This search looks for the biaxial strain in the (100) plane at which Se (Pmma) has a density of 6.17 g/cm³, within 0.01 g/cm³. Each run uses LDA in Quantum ESPRESSO 7.5. Runs are available only at -1.2, 0, +1.2 and +2.4 %.

Starting at 0 %, the calculation gives 6.13 g/cm³.

The last result was too low. The next setting was chosen on the side indicated by a known effect. That effect is that stretching a crystal usually lowers its density. With -1.2 %, the value is 6.17 g/cm³. With 6.17 g/cm³ at -1.2 %, the search ends. It needed two runs.